**Search over biaxial strain in the (001) plane for a target band gap in BaSr3Si4N8 (Cm)**

At which biaxial strain in the (001) plane does the band gap of BaSr3Si4N8 (Cm) come to 3.895 eV, within 0.010 eV? We answer this with calculations using HSE06@PBE in GPAW. We take the crystal structures as relaxed with PBEsol and do not relax them again. We restrict the calculations to the settings -1.5, 0, +1.5 and +3 %, since the setup admits no others.

We start at 0 % and obtain 3.999 eV.

This is too high, and one run does not show which way to go, so we make a second run at +1.5 %. It gives 3.896 eV.

This is close enough to the target of 3.895 eV, and the protocol ends after two runs.